The question addressed was which of 12 crystals that contain fluorine would have a density of states near the Fermi level of 0.29 states/eV per atom with a tolerance of 0.02 states/eV per atom. Calculations with LDA in GPAW 26.7.0 were performed on one candidate at a time. These calculations were performed on structures relaxed in advance with r2SCAN. Values of the mean atomic mass, already known for every candidate, are given in the table below.

```
candidate         structure  mean atomic mass (u)
Ag3SF2                 Immm                    66
Cs2SBrF6              Fm-3m                    49
Cs2TeBrF6             Fm-3m                    59
ZrCuF6                Fm-3m                    34
K2PbClF6              Fm-3m                    43
BaCuF3     cubic perovskite                    52
Ag2F              CdI2 type                    78
ZrCoF6                Fm-3m                    33
NbNF                 Pmn2_1                    42
NaHgF2                 R-3m                    65
Cs2SeBrF6             Fm-3m                    54
HfTiF6                Fm-3m                    43
```

The choice of candidates was guided by earlier results for crystals that contain fluorine, in which the density of states near the Fermi level was mostly lower where the mean atomic mass was higher.

For HfTiF6, the first candidate, the calculated density of states near the Fermi level was 0.70 states/eV per atom. As the value exceeded the target, the next candidate was Ag3SF2, whose mean atomic mass was higher at 66 u. The result was 0.30 states/eV per atom. This crystal satisfied the requirement of 0.29 states/eV per atom, and the search closed after two runs.